Target: a density of 18.641 g/cm³, within 0.400 g/cm³. Candidates: 15 crystals of space group P4/mmm. I calculate them one by one with PBEsol, in VASP.

I already have the mean atomic mass for each candidate. It is listed here:

```
candidate   mean atomic mass (u)
YBiSe2                     114.0
YTiAl2O6                    28.7
CsKI2                      106.5
Cu2AgAuSn2                 111.6
HfWN2                       97.6
ScTa2AgO7                   57.0
NaLiTa2O6                   48.8
InPt2Ir                    174.3
Sr3ZrSn2O9                  49.0
HfTaMo2                    137.8
TlAgI2                     141.5
LaGa5Ir                     97.1
HfMoC2                      74.6
CaLa                        89.5
Ba2YAg3O6                   65.3
```

Among crystals of space group P4/mmm, a higher mean atomic mass has mostly gone with a higher density in earlier results. This guides my choice. The first calculation, for HfMoC2, gives 11.190 g/cm³. Too low a result was obtained, and the next candidate, TlAgI2, was picked for its higher mean atomic mass of 141.5 u. Its result is 7.784 g/cm³. TlAgI2 went the wrong way, contrary to the rule of thumb. The mean atomic mass does not decide everything. The search goes on. Since the result was too low, we chose InPt2Ir, with a higher mean atomic mass (174.3 u). Its result was 18.469 g/cm³. This crystal fits, which ends the search.